A search among crystals that contain ruthenium for a wanted formation energy

The question is this. Which of 14 crystals that contain ruthenium has a formation energy of −0.5803 eV/atom, within 0.0500 eV/atom? The formation energy is calculated for one candidate at a time, with PBE in VASP. We already know the mean atomic mass of all candidates. It is listed below.

```
candidate	mean atomic mass (u)
NiRu3Si8 (Pm-3m)	48.88
Dy3Ga4Ni3Ru4 (Immm)	96.20
Ag3Ru (Cu3Au type)	106.17
ScZr2Ru3P3 (Amm2)	69.28
Ru2AsP (Pmc2_1)	77.01
CoRuO3 (R3c)	41.60
Al2Ru (antifluorite)	51.68
Ru8Si7Ge (R3)	67.36
CoRu2W (P-6m2)	111.23
Fe3RuSi4 (R3)	47.62
SrRuO3 (Imma)	47.34
Fe5Ru7B3 (P2/m)	67.94
Al4AgPtRu2 (R-3m)	76.63
GaRu3 (P6_3/mmc)	93.23
```

The choice is guided by a trend. For crystals that contain ruthenium, those with a higher mean atomic mass mostly show a higher formation energy. We begin with GaRu3. The result is 0.0709 eV/atom. The result lies above the target. We therefore turn to a crystal with a lower mean atomic mass: Ru8Si7Ge, at 67.36 u. Its value is −0.5788 eV/atom. The search is complete after two runs. This is the crystal sought.